This memo tracks a search: for ZnSnO3 (R3c), what biaxial strain in the (11-20) plane brings the density to 6.860 g/cm³ within 0.010 g/cm³? Each run uses rigid-ion Morse in LAMMPS. For this study, runs are limited to -0.75, 0, +0.75 and +1.5 %, with nothing in between.

The first run, at 0 %, gives 6.989 g/cm³.

So far the result is too high. We know that stretching a crystal usually lowers its density, so that points to +1.5 % as the next setting. It gives 6.858 g/cm³. The search ends here, since this is within the tolerance. Total: two runs.